# Searching crystals of space group R3m for a crystal with the wanted effective hole mass

Among 10 crystals of space group R3m, I look for one with an effective hole mass of 0.306 mₑ, within 0.010 mₑ, calculating one candidate at a time with r2SCAN in VASP 6.6.1. Before these calculations, PBEsol serves to relax the crystal structures. The band gap of each candidate is known from earlier calculations and appears in the table below.

```
candidate   band gap (eV)
AlGa6As4P3          1.351
Cd2PI               0.462
Ge4SnTe2S3          0.334
Al3InAs2P2          1.703
MgPbTeSe            0.792
Si3Ge7              0.669
Zn3Pb2SeS4          0.583
NaInPI              1.158
Zn3AlGaO6           1.857
Zn3CdSeS3           2.072
```

Earlier results for crystals of space group R3m show that those with a larger band gap mostly have a larger effective hole mass, and I use that to guide the choice.

For NaInPI, the first candidate, the effective hole mass comes out at 0.345 mₑ.

Too high, so I move to a smaller band gap. MgPbTeSe has 0.792 eV and comes out at 0.297 mₑ.

That is within the tolerance, so this is the crystal the search was for.